The aim here is to find the pressure at which the change in volume per atom of LaAlO3 (cubic perovskite) comes to -1.197 %, within 0.200 %. Each step is an r2SCAN+D4 calculation run in VASP 6.6.1. Calculations are available only at 3, 6, 9 and 12 GPa, so the answer has to be one of these settings.

The search opens with a run at 6 GPa, which gives -2.576 %.

The value is below the target. With only one point we cannot tell the direction, so we try 12 GPa as well, which gives -4.855 %.

From a straight line through the two latest points, the target should lie at roughly 2.4 GPa. A run at 3 GPa, the nearest setting to this, yields -1.332 %.

This lies within the tolerance, so -1.197 % counts as reached after three runs in total.